At which share of Se replaced by S does the lattice parameter a of SnSe (rock salt) come to 5.88 Å, within 0.01 Å? Calculations with PET-MAD-S 1.6 in UPET answer this. Runs are available only at the following settings: 0, 25, 50, 75 and 100 %.

Run 1 at 0 %: 6.03 Å. First run at an extreme setting: value too high. Remaining settings are all on one side. Next run: 25 %, result 5.98 Å. The last two runs, joined by a straight line, give an estimate of about 75 %. The next run is at 75 %, the nearest setting available, and gives 5.88 Å. This is within tolerance of the target, and the search ends.